Task: find the biaxial strain in the (0001) plane at which AlInAsP (R3m) has a mean nearest-neighbour distance of 2.458 Å, give or take 0.001 Å. Each run uses PBEsol in VASP 6.6.1. Calculations can be run at -1.5, -1, -0.5 and 0 %, and at no other setting.

To begin, we take 0 %. This yields 2.472 Å. The current value is too high. It is known that stretching a crystal usually moves its atoms apart. This points towards -1 %, which gives 2.462 Å. On a straight line through the last two results, the target lies at about -1.40 %. At -1.5 %, the nearest available setting, we get 2.457 Å. This meets the target of 2.458 Å. We stop here.